**Picking one of the crystals that contain selenium by its band gap**

The question here is which of 10 crystals that contain selenium has a band gap of 1.261 eV, within 0.080 eV. The band gap is calculated with HSE06 in VASP 6.6.1, one candidate at a time. Before these calculations, the structures had been relaxed with PBEsol. For every candidate the mean atomic mass is already available, as shown in the following table.

```
candidate          mean atomic mass (u)
MgCdSeS (Pmm2)                     61.9
MgHgSe2 (P-4m2)                    95.7
Cd5Te2Se2S (R3m)                  100.7
NaLiAu2Se2 (P4mm)                  97.0
Pb3SeS2 (I4/mmm)                  127.4
HgSe (P3_121)                     139.8
Pb5Se2S3 (R-3m)                   129.0
CsK3SeS5 (Cm)                      48.9
KFeSe2 (C2/c)                      63.2
LiInSe2 (I-42d)                    69.9
```

What helps here is that, for crystals that contain selenium, earlier results show a higher mean atomic mass mostly going with a smaller band gap. I picked candidates on that basis. Starting with LiInSe2, the result was 2.633 eV. Too high, so the search moved to a higher mean atomic mass. The next candidate, Pb3SeS2 with 127.4 u, gave 0.695 eV. From the two latest results, a straight line suggests a mean atomic mass of roughly 110.6 u. Among the remaining candidates, Cd5Te2Se2S is closest with 100.7 u. Its result was 1.006 eV. Since the result is below the target, I moved to a lower mean atomic mass and took MgHgSe2 (95.7 u), which gave 1.331 eV. Since that is close enough to 1.261 eV, this crystal is the one the search was meant to find, and the search ends after four runs.